For As2Se3 (single layer), the share of Se replaced by Te is sought at which the band gap equals 2.119 eV within a tolerance of 0.040 eV. The calculations are done with HSE06@PBE in GPAW 26.7.0. The geometries used here come from a relaxation carried out beforehand with PBEsol. Runs are possible at 0, 16.7, 50 and 100 %, and at no intermediate or other setting.

The search begins at 50 %, where the result is 1.584 eV. The value is too low, but the direction in which to move is not yet known. A second run is therefore made at 100 %, giving 1.261 eV. The last step went in the wrong direction, so the next run is made on the other side, at 16.7 %. It gives 1.930 eV. The change was in the right direction but too small. Moving further, to 0 %, gives 2.109 eV. The target is thus met within the tolerance, and the search concludes after four runs.